The search concerns 8 crystals that contain tin, of which one with a density of 6.24 g/cm³ (within 0.10 g/cm³) is wanted. Each density is calculated separately with PBEsol in CP2K 2026.2. Each candidate is listed below with its mean atomic mass, known in advance.

\begin{tabular}{lr}
\hline
candidate & mean atomic mass (u) \\
\hline
LaRhSn (P-62m) & 120.18 \\
Hf2GeSn3N8 (Pm) & 64.13 \\
SnS (Pnma) & 75.38 \\
SnPb3Se4 (Cmmm) & 132.02 \\
Si3Sn (P3m1) & 50.74 \\
SnSiO4 (Pmn2\_1) & 35.13 \\
SrSn2PbO6 (P-6m2) & 62.82 \\
Zn4SiSnO8 (F-43m) & 38.31 \\
\hline
\end{tabular}

It is known from earlier results for crystals that contain tin that the density is mostly higher when the mean atomic mass is higher. The search is directed accordingly. The search starts with Si3Sn, giving 3.54 g/cm³. The result falls short of the target, and a candidate with a higher mean atomic mass is therefore chosen, namely LaRhSn (120.18 u). It yields 8.62 g/cm³. Since the target has been exceeded, SrSn2PbO6 is chosen for its lower mean atomic mass of 62.82 u, and it gives 6.67 g/cm³. The search was stopped after three runs. A mean atomic mass between 50.74 u and 62.82 u is indicated for the wanted crystal, but none of the remaining candidates lies in that interval. The nearest value, 6.67 g/cm³, was found for SrSn2PbO6.